Screening of films that contain caesium for work function

Calculations with PBE in VASP 6.6.1, made for one candidate at a time, are used to identify which of 8 films that contain caesium has a work function of 2.05 eV, within 0.05 eV.

Earlier calculations give the mean nearest-neighbour distance of each candidate, as listed below.

```
candidate      crystal structure                     film  mean nearest-neighbour distance (Å)
CsNaAu2(110)              P4/mmm                    8.3 Å                               3.1652
Cs2K(110)                      –  11 Å, Cs at the surface                               4.5392
Cs2ZrAsP(100)               Immm                    5.2 Å                               2.8911
CsK3(111)                      –  12 Å, Cs at the surface                               4.5427
Cs2WCl6(111)               Fm-3m                   18.3 Å                               2.6819
Cs2Mo(001)                  Pnma                   18.9 Å                               4.0639
Cs2TaCl6(111)              Fm-3m                    6.1 Å                               2.6933
CsRb(100)                 P4/mmm                    7.0 Å                               5.1117
```

For films that contain caesium, earlier results indicate that the work function is mostly smaller where the mean nearest-neighbour distance is larger. This trend guides the choice.

1. The search starts with CsNaAu2(110), whose work function is found to be 2.92 eV.
2. Too high a result leads to Cs2K(110), a candidate with a larger mean nearest-neighbour distance (4.5392 Å). The calculation gives 2.21 eV.
3. A linear estimate puts the target at a mean nearest-neighbour distance of about 4.8488 Å. Of the remaining crystals, CsRb(100) is nearest, at 5.1117 Å, and it yields 2.06 eV.

The result matches the target of 2.05 eV within the tolerance, so this is the crystal that was looked for.